**Locating the pressure at which I (I4/mmm) attains a given density**

Calculations with rev-vdW-DF2 in VASP 6.6.1 are used to locate the pressure at which the density of I (I4/mmm) reaches 6.427 g/cm³ to within 0.060 g/cm³. Runs are limited to 0, 2, 4 and 6 GPa, and no intermediate settings are available.

We begin at 0 GPa, which gives 5.558 g/cm³.

So far the value is too low. It is known that pressure raises the density. The search therefore moves to 2 GPa, which gives 6.082 g/cm³.

A straight line through the last two runs reaches the target at about 3.3 GPa. The nearest available setting is 4 GPa, which gives 6.449 g/cm³.

This agrees with the target of 6.427 g/cm³ within the tolerance, and the search ends after three runs.